To find a crystal with a minimum direct gap of 2.35 eV (within 0.10 eV) among 11 crystals of space group P4/mmm, I ran LDA calculations in Quantum ESPRESSO, one candidate after another.

For each candidate, the formation energy is known from earlier work, and I've listed it below.

| candidate | formation energy (eV/atom) |
|---|---|
| ScAlN2 | −1.790 |
| MgZnO2 | −2.337 |
| Ti2SnPbO6 | −2.597 |
| La2GaInO6 | −2.774 |
| SrCaSn2O6 | −2.489 |
| Li5GaTeN2 | −0.626 |
| ZrPbSeO2 | −2.037 |
| La2AlGaO6 | −3.369 |
| ScInN2 | −1.108 |
| BaZr2PbO6 | −3.215 |
| BaZrSeO2 | −2.746 |

I chose candidates with one trend in mind: in earlier results for crystals of space group P4/mmm, those with a higher formation energy tend to have a smaller minimum direct gap.

1. Li5GaTeN2 was calculated first and gave a minimum direct gap of 0.51 eV.
2. The value falls short, which calls for a lower formation energy. ZrPbSeO2, with −2.037 eV/atom, gave 0.93 eV.
3. Since the result is below the target, I picked BaZr2PbO6, whose formation energy is lower, at −3.215 eV/atom. It came out at 3.50 eV.
4. Fitting a straight line to the last two results gives a formation energy of −2.688 eV/atom or so for the target. Among the rest, BaZrSeO2 is closest at −2.746 eV/atom, and its value came to 1.87 eV.
5. Drawing a straight line through the two latest results gives about −2.884 eV/atom for the formation energy. La2GaInO6, at −2.774 eV/atom, is the nearest of the remaining crystals, and its result was 2.37 eV.

So this is the crystal in question, and the search ended after five runs.